# Strain normal to the plane of MgSn5O6 (P4mm) as a function of biaxial strain in the (001) plane

The question is at which biaxial strain in the (001) plane the strain normal to the plane of MgSn5O6 (P4mm) comes to -2.27 % to within 0.20 %. It is answered by calculations with rev-vdW-DF2 in VASP. Calculations can be carried out at the following settings only: -2, -1, +1 and +2 %.

First setting: -1 %. Result: 1.05 %. At this stage the result is too high, and a crystal that is stretched in a plane usually gets thinner across it. Setting +2 % is therefore run next. It gives -2.40 %. This meets the target of -2.27 % within the tolerance, and the search stops here.